The goal is a band gap of 2.919 eV, to within 0.100 eV, among 10 crystals that contain aluminium. Candidates are calculated one after another with PBEsol in ABINIT. All crystal structures had been relaxed with PBE before these calculations. The candidates and their known mean atomic mass:

```
candidate,structure,mean atomic mass (u)
AlGaO3,Cm,28.9
Ca2NbAlO6,P4/mmm,29.6
AlSb,wurtzite,74.4
Al3GaO6,Cm,24.7
ScAlN2,R3m,25.0
Al2O3,R-3c,20.4
AlGa2InSb4,R3m,96.0
Al4AsP3,Amm2,34.5
AlIn3,Cu3Au type,92.9
MgZrAl2O6,R32,26.5
```

Guide for the choice: in earlier results for crystals that contain aluminium, the band gap was mostly smaller where the mean atomic mass was higher.

1. First run: MgZrAl2O6, giving 3.699 eV.
2. The value exceeds the target, so the next candidate has a higher mean atomic mass. Al4AsP3, at 34.5 u, gives 1.222 eV.
3. From the last two results, a linear estimate puts the target near a mean atomic mass of 29.0 u. The next candidate is therefore AlGaO3, with 28.9 u. It gives 2.898 eV.

This crystal is the one sought, and the search ends here.